# Volume per atom of crystals of space group Pm: locating a target value

Problem: which of 10 crystals of space group Pm has a volume per atom of 13.38 Å³, within 0.50 Å³? The volume per atom is calculated with PBEsol in Quantum ESPRESSO 7.5, one candidate at a time.

The table below gives the known mean atomic mass of each candidate.

\begin{tabular}{lr}
\hline
candidate & mean atomic mass (u) \\
\hline
BaTiO3 & 46.64 \\
ZrHf4TiN4 & 90.91 \\
CoNi6PtSi8 & 51.93 \\
CoNiPt2Si4 & 77.52 \\
Ca12AsP3N4 & 35.24 \\
Cd3HgTe2Se2 & 118.87 \\
AlGa4In3As8 & 78.11 \\
ZrHfPd2Si4 & 74.36 \\
CuAg5Sn2 & 105.04 \\
ZrHfNbGeO8 & 46.94 \\
\hline
\end{tabular}

Among crystals of space group Pm, a higher mean atomic mass has mostly gone with a larger volume per atom in earlier results. The search uses this as a guide.

We start with ZrHfNbGeO8. The result is 11.24 Å³. Since the value is below the target, we move to a higher mean atomic mass and take CoNi6PtSi8, whose mean atomic mass is 51.93 u. The result is 12.14 Å³. The last result is too low, so the next candidate has a higher mean atomic mass: CoNiPt2Si4, with 77.52 u. It gives 13.15 Å³. This crystal meets the target 13.38 Å³ within the tolerance, so it is the one sought. The search ends after three runs.